The task is to find the strain along [0001] under uniaxial stress at which the mean nearest-neighbour distance of GaN (wurtzite) reaches 1.972 Å, to within 0.001 Å. Calculations with PET-OMat-S in UPET are used to answer it. Calculations can only be run at the following settings: -2, -1, 0, +1 and +2 %.

At 0 % the result is 1.967 Å. The result stands too low, and stretching a crystal usually moves its atoms apart. On that basis +1 % is chosen next and gives 1.970 Å. Drawing a straight line through the two most recent results puts the target near +1.7 %. At +2 %, the closest available setting, the result is 1.972 Å. This meets the target of 1.972 Å within tolerance. The search is complete after three runs.

The table below lists each run in turn, from first to last.

| strain (%) | mean nearest-neighbour distance (Å) |
|---|---|
| 0 | 1.967 |
| 1 | 1.970 |
| 2 | 1.972 |